# Finding the biaxial strain in the (100) plane that gives ZnSnF6 (Pm) a target band gap

The question addressed here is what biaxial strain in the (100) plane gives ZnSnF6 (Pm) a band gap of 1.54 eV, to within 0.01 eV. Each step is a calculation with revPBE+D3, carried out in SIESTA. The calculations use structures previously relaxed with a different method, PBE+D3(BJ). The available settings are limited to -1, 0, +1 and +2 %.

At 0 %, the starting point, the result is 1.60 eV. This is too high, and a single run does not show which direction to take, so a second run is made at -1 %. It gives 1.63 eV. The last two runs, joined by a straight line, point to about +2.0 %. Taking the nearest available setting, +2 %, gives 1.54 eV. The result falls within the tolerance, which completes the search.